Protocol: the pressure needed for a target density of Ga4Te3S3 (Immm)

At which pressure does the density of Ga4Te3S3 (Immm) come to 5.707 g/cm³, within 0.020 g/cm³? I settle this with PET-OMat-S calculations in UPET 0.3.1. My calculations are restricted to the settings 0, 1, 2 and 4 GPa, so I cannot evaluate any value in between.

I start at 0 GPa. The result is 5.522 g/cm³. The result so far is too low. Since pressure raises the density, I move to 1 GPa, which gives 5.620 g/cm³. The linear estimate from the last two runs is about 1.9 GPa. The closest setting is 2 GPa. It gives 5.705 g/cm³. The result lies within the tolerance. I end the search after three runs.